# Crystals that contain phosphorus screened for a target estimated Vickers hardness

The goal is an estimated Vickers hardness of 2.4 GPa, within 0.1 GPa, and the candidates are 11 crystals that contain phosphorus. Calculations with SevenNet-0 in SevenNet 0.13.0 are done for one candidate at a time.

The table below lists the formation energy of every candidate, taken from earlier calculations.

```
candidate         formation energy (eV/atom)
In6Sb2AsP3 (Cm)                       −0.151
In8As5P3 (Pm)                         −0.222
In6Sb2AsP3 (Pm)                       −0.153
Al2Ga2SbP3 (Pm)                       −0.411
Al6Sb2AsP3 (Pm)                       −0.424
In3AsPN (Imm2)                         0.024
Al5AsP2N2 (R3m)                       −0.605
AlInAsP (P3m1)                        −0.370
GaIn2As2P (P3m1)                      −0.260
In4Sb2AsP (R3m)                       −0.138
Ga6Sb2AsP3 (Pm)                       −0.280
```

For crystals that contain phosphorus, earlier results indicate that the estimated Vickers hardness is mostly lower where the formation energy is higher. The choice of candidates follows this trend.

1. First, Al2Ga2SbP3 is calculated, giving 4.4 GPa.
2. The result is above the target. We therefore move to a crystal with a higher formation energy, namely In4Sb2AsP (−0.138 eV/atom), which gives 1.9 GPa.
3. A straight line through the last two results puts the target at a formation energy of about −0.193 eV/atom. Of the candidates left, In8As5P3 comes nearest, at −0.222 eV/atom, and it gives 3.0 GPa.
4. A linear estimate puts the target at a formation energy of about −0.176 eV/atom. Of the remaining crystals, In6Sb2AsP3 (Pm) comes closest with −0.153 eV/atom, and its calculation gives 2.3 GPa.

With this result, the search for a crystal near 2.4 GPa is complete.